# Candidates among crystals with the rock-salt structure for a specified effective electron mass

Using LDA (VWN) in FLEUR MaX-R8.1, I calculate the effective electron mass of one candidate at a time, looking among 8 crystals with the rock-salt structure for a value of 0.53 mₑ within 0.01 mₑ. Before these calculations, all structures were relaxed with PBEsol. Earlier calculations supply the following minimum direct gaps for the candidates.

<table>
<tr><th>candidate</th><th>minimum direct gap (eV)</th></tr>
<tr><td>LiF</td><td>9.0</td></tr>
<tr><td>SrTe</td><td>2.3</td></tr>
<tr><td>RbF</td><td>5.5</td></tr>
<tr><td>MgS</td><td>3.6</td></tr>
<tr><td>SrO</td><td>3.2</td></tr>
<tr><td>CsF</td><td>5.5</td></tr>
<tr><td>SrS</td><td>2.7</td></tr>
<tr><td>KF</td><td>5.9</td></tr>
</table>

Among crystals with the rock-salt structure, a larger minimum direct gap has mostly gone with a larger effective electron mass in earlier results. This guides which candidate I try next.

First, SrS: 0.40 mₑ. That is too low, so I turn to a crystal with a larger minimum direct gap: MgS, at 3.6 eV. It gives 0.34 mₑ. MgS moved the result further from the target, so the minimum direct gap alone is not a reliable guide. Since the value falls short, I move to a larger minimum direct gap and choose KF (5.9 eV). The result is 0.53 mₑ. This crystal meets the target, which ends the search after three runs.